The question here is which strain along [001] under uniaxial stress brings the mean nearest-neighbour distance of Al2Cu (I4/mcm) to 2.5274 Å, with a tolerance of 0.0010 Å. The runs were done with PET-MAD-S 1.6 in UPET. Runs are possible only at the following settings: -1.2, 0, +1.2 and +2.4 %.

At -1.2 %, the first result is 2.5029 Å. Because stretching a crystal usually moves its atoms apart, a value that is too low calls for 0 % next. This run gives 2.5113 Å. A straight line through the last two runs reaches the target at about +2.3 %. The nearest available setting is +2.4 %, which gives 2.5274 Å. That is within the tolerance, which ends the search after three runs.